Among 8 crystals of four elements, I searched for the one whose minimum direct gap is 2.16 eV, with a tolerance of 0.07 eV. I calculated the minimum direct gap for each candidate in turn using r2SCAN+D3(BJ) in GPAW. The atomic positions and cell shapes come from a relaxation that I had done before with PBEsol. I started from the known mean atomic mass of the candidates, listed below.

| candidate | mean atomic mass (u) |
|---|---|
| ZnCdTeSe (P3m1) | 96.09 |
| MgBeCdS3 (P3m1) | 40.32 |
| Ga2InAsP2 (P3m1) | 65.19 |
| GaInAsP (Pm) | 72.61 |
| K2NaGaCl6 (Fm-3m) | 38.36 |
| MgZnCd2O4 (P3m1) | 47.31 |
| K2GaInCl6 (Fm-3m) | 47.54 |
| Al2GaAs2P (P3m1) | 50.75 |

I chose the next candidate based on earlier results for crystals of four elements, where a higher mean atomic mass usually comes with a smaller minimum direct gap. For MgZnCd2O4, the first candidate, I got a minimum direct gap of 0.48 eV. This was too low, so I chose a crystal with a lower mean atomic mass next: K2NaGaCl6, whose mean atomic mass is 38.36 u. It gave 3.45 eV. I drew a straight line through my last two results, which reaches the target at a mean atomic mass of roughly 42.25 u. I therefore chose MgBeCdS3, whose mean atomic mass is 40.32 u, and got 2.70 eV. In the end, the search gave no crystal in the range I needed. My results and the search rule placed the wanted mean atomic mass between 40.32 u and 47.31 u, and none of the candidates still open to me has a value there. The nearest result I obtained belongs to MgBeCdS3, with 2.70 eV.